PET-OMat-S calculations in UPET are used to identify, among 10 crystals of space group C2/m, a crystal whose longitudinal speed of sound equals 5.88 km/s within 0.20 km/s. One candidate is calculated at a time.

Values of the mean nearest-neighbour distance from earlier calculations are given below for all candidates.

```
candidate   mean nearest-neighbour distance (Å)
Nb4AlN5                                   2.102
CrWB8                                     1.840
TiAl6Mo                                   2.690
Na2In3AgS6                                2.701
Sr3Nb2S7                                  2.598
NiPtRu2                                   2.617
TiTaAl2C4                                 2.156
Ni2Cu3                                    2.505
AuPd3Sn4                                  2.760
AgHgPd2                                   2.851
```

Among crystals of space group C2/m, a lower longitudinal speed of sound has mostly been found together with a larger mean nearest-neighbour distance in earlier work. The selection is guided accordingly. AuPd3Sn4 is calculated first and gives 3.42 km/s. A smaller mean nearest-neighbour distance is sought next because the value is too low, and TiTaAl2C4, with a mean nearest-neighbour distance of 2.156 Å, gives 7.35 km/s. The value exceeds the target, so a candidate with a larger mean nearest-neighbour distance is chosen. For Ni2Cu3 (2.505 Å), 5.37 km/s is obtained. The search was concluded without a match. Based on the results obtained and the selection rule applied, the sought crystal is expected to have a mean nearest-neighbour distance between 2.156 Å and 2.505 Å, but no untried candidate falls within this interval. The closest result, 5.37 km/s, was obtained for Ni2Cu3.